At which shear strain between [0001] and [1-100] does the minimum direct gap of SiC (R3m) reach 2.70 eV, within 0.01 eV? We answer this with LDA calculations in VASP. We can run calculations at 0, +1.2, +2.4 and +3.6 %, and at no other settings.

A first calculation at +3.6 % yields 2.65 eV. With the first run already at an end of the range and its value too low, there was just one direction left to go. Moving that way to +2.4 % gave 2.70 eV. With the result inside the tolerance around the target of 2.70 eV, the search is complete.